### Setting the strain along [11-20] under uniaxial stress for a target mean nearest-neighbour distance in TiZn2 (P6_3/mmc)

Which strain along [11-20] under uniaxial stress brings the mean nearest-neighbour distance of TiZn2 (P6_3/mmc) to 2.630 Å, give or take 0.001 Å? Runs with PBE in VASP 6.6.1 settle it. The available runs cover -1.5, -1, -0.5 and 0 % and nothing in between.

At 0 %, the first calculation yields 2.634 Å. It is known that stretching a crystal usually moves its atoms apart. With the current value too high, the search moves to -0.5 % and obtains 2.628 Å. None of the settings works. The target of 2.630 Å lies between the values from -0.5 % and 0 %, adjacent settings that both fall outside the tolerance. Of these, -0.5 % is closer, with 2.628 Å. Interpolating linearly, the target corresponds to about -0.33 %.